This search looked for a crystal among 12 films that contain gallium whose band gap came to 1.60 eV within 0.10 eV, calculating each candidate in turn with PBEsol in VASP 6.6.1.

The following table gives the mean nearest-neighbour distance of the candidates, as found in earlier calculations.

\begin{tabular}{lrrr}
\hline
candidate & crystal structure & film & mean nearest-neighbour distance (Å) \\
\hline
AlGa2B3N6(010) & Cm & 4.3 Å & 1.58 \\
AlGaO3(0001) & R-3 & 8.8 Å & 1.85 \\
AlGaPN(11-20) & P3m1 & 8.6 Å & 2.00 \\
ScNbGa2Sb2(010) & Amm2 & 3.9 Å & 2.72 \\
Al2GaInSb2P2(010) & Cm & 4.1 Å & 2.41 \\
Li5Al9Ga6(111) & – & 12 Å, Ga at the surface & 2.81 \\
GaInN2(11-20) & R-3m & 6.3 Å & 2.01 \\
MgScGaO4(11-20) & R3m & 6.6 Å & 1.92 \\
Li2Ga2TeS3(11-20) & – & 8 Å, Te at the surface & 2.29 \\
Al2GaAs2P(100) & Imm2 & 4.0 Å & 2.35 \\
LiGaPd2(110) & Heusler & 8.4 Å & 2.53 \\
GaInP2(110) & I-42d & 4.0 Å & 2.34 \\
\hline
\end{tabular}

Among films that contain gallium, a larger mean nearest-neighbour distance had mostly gone with a smaller band gap in earlier results, and the candidates were chosen accordingly.

Calculation began with Li5Al9Ga6(111), whose band gap came out at 0.00 eV.

The value lay below the target. GaInP2(110), with a smaller mean nearest-neighbour distance of 2.34 Å, was calculated next and gave 1.75 eV.

A straight line through the last two results put the target at a mean nearest-neighbour distance of about 2.38 Å. Of the remaining candidates, Al2GaAs2P(100) (2.35 Å) came nearest and gave 1.81 eV.

Against the rule of thumb, the result for Al2GaAs2P(100) lay further from the target than before. The mean nearest-neighbour distance thus did not account for everything, and the search proceeded. Since the value was above the target, the search moved to a larger mean nearest-neighbour distance with Al2GaInSb2P2(010), at 2.41 Å, which gave 1.60 eV.

This was the crystal that had been looked for, and the search ended.